# Matching a set band gap within a group of crystals that contain silicon

Which of 10 crystals that contain silicon has a band gap of 5.6 eV, within 0.2 eV? The band gap is calculated for one candidate at a time, with HSE06@PBE in GPAW. All structures were first relaxed with PBEsol. The values were then calculated on these structures. For all candidates, the mean atomic mass is known in advance. The values are as follows.

<table>
<tr><th>candidate</th><th>structure</th><th>mean atomic mass (u)</th></tr>
<tr><td>Si3GeO8</td><td>P2/m</td><td>24</td></tr>
<tr><td>Ca2Si</td><td>antifluorite</td><td>36</td></tr>
<tr><td>Si2GeN4</td><td>I-42d</td><td>26</td></tr>
<tr><td>HfSi2GeO8</td><td>C2/m</td><td>36</td></tr>
<tr><td>SiO2</td><td>P3_221</td><td>20</td></tr>
<tr><td>Si2PbN4</td><td>Pm</td><td>46</td></tr>
<tr><td>Si2Ge</td><td>P3m1</td><td>43</td></tr>
<tr><td>Hf2SiN4</td><td>Cc</td><td>63</td></tr>
<tr><td>SiGeSn2C4</td><td>P-4m2</td><td>48</td></tr>
<tr><td>Si5PbN8</td><td>I-4</td><td>33</td></tr>
</table>

For crystals that contain silicon, earlier results link a higher mean atomic mass with a smaller band gap in most cases. The choice of the next candidate followed this rule.

The first calculation, for Si2PbN4, gives 1.9 eV.

This is too low. A crystal with a lower mean atomic mass is next. This is Si3GeO8, with a mean atomic mass of 24 u. It gives 5.9 eV.

The last two results define a straight line. It reaches the target near a mean atomic mass of 26 u. Si2GeN4, with 26 u, is closest. It yields 4.8 eV.

Of the values computed in three runs, the one for Si3GeO8 (5.9 eV) came closest. By those results and the search rule, the wanted crystal should have a mean atomic mass between 24 u and 26 u. No untried candidate falls there, so the search ends without a result.